Using PBEsol in VASP, we calculate the formation energy of 12 crystals of space group Cm one at a time until one comes to -0.458 eV/atom, within 0.070 eV/atom. For each candidate, the mean nearest-neighbour distance is available from previous calculations and is listed below.

| candidate | mean nearest-neighbour distance (Å) |
|---|---|
| Ti4SN4O | 1.9073 |
| Ge3SnSe4 | 2.6948 |
| Si7Sn | 2.3778 |
| CoNiSnS4 | 2.2359 |
| Ga2Sb2As3P | 2.5071 |
| In2SiSnO7 | 1.8348 |
| Mn2CdPtSb2 | 2.6605 |
| AlB6Sb3N4 | 1.8148 |
| GaPN2O | 1.6542 |
| Zn3Cd3SeS5 | 2.3836 |
| TiSn3Te2Se2S4 | 2.5664 |
| Mn2PCl | 2.2405 |

Previous results for crystals of space group Cm point to a simple trend, in which those with a larger mean nearest-neighbour distance mostly also have a higher formation energy. The choice of candidates follows this trend.

1. The first candidate is Ti4SN4O, and its formation energy comes out as -1.599 eV/atom.
2. Since this falls short, the next candidate should have a larger mean nearest-neighbour distance. We take Ga2Sb2As3P, with 2.5071 Å, and get -0.062 eV/atom.
3. From the last two results, a straight line reaches the target at a mean nearest-neighbour distance of about 2.3526 Å. We take Si7Sn (2.3778 Å), the nearest remaining candidate, and get 0.083 eV/atom.
4. The result for Si7Sn moved away from the target, against the rule of thumb, so the mean nearest-neighbour distance is not all that counts. We carry on with the search. To bring the result down, we choose CoNiSnS4, whose mean nearest-neighbour distance is smaller at 2.2359 Å. The calculation gives -0.405 eV/atom.

Its value matches the target of -0.458 eV/atom within the tolerance, so this is the crystal the search was meant to find.